We want the thickness of a film with (001) faces at which TiAu2 (I4/mmm) has a density of states near the Fermi level of 1.13 states/eV per atom, give or take 0.02 states/eV per atom, and find it with PBEsol in VASP 6.6.1. The runs are restricted to 4.2, 8.5, 12.7 and 16.9 Å. No other settings can be used.

Starting at 12.7 Å, the result is 1.05 states/eV per atom.

Too low, then, and with one run there is no telling which direction helps. A run at 4.2 Å follows and yields 1.31 states/eV per atom.

The runs at 4.2 Å and 12.7 Å lie on either side of the target, so the next one is at 8.5 Å, between them, giving 1.12 states/eV per atom.

This meets the target of 1.13 states/eV per atom within the tolerance, so no further runs are needed.